Finding the strain along [001] under uniaxial stress at which FeNi (C2/m) reaches a given uniaxial stress

The question was which strain along [001] under uniaxial stress gave FeNi (C2/m) a uniaxial stress of -3.99 GPa, within 0.40 GPa. It was answered with calculations using PET-OMat-S in UPET. Runs were possible only at the following settings: -1.6, -0.8, +0.8 and +1.6 %.

A first calculation was made at +0.8 %. The result was 1.76 GPa. The run left the value too high. As more stretching needs more tensile stress, the setting was moved to -0.8 %, and the result was -1.89 GPa.

A straight line through the last two runs reached the target at about -1.72 %. The nearest setting available was -1.6 %, which gave -3.76 GPa. The tolerance was met at this point, and the search ended.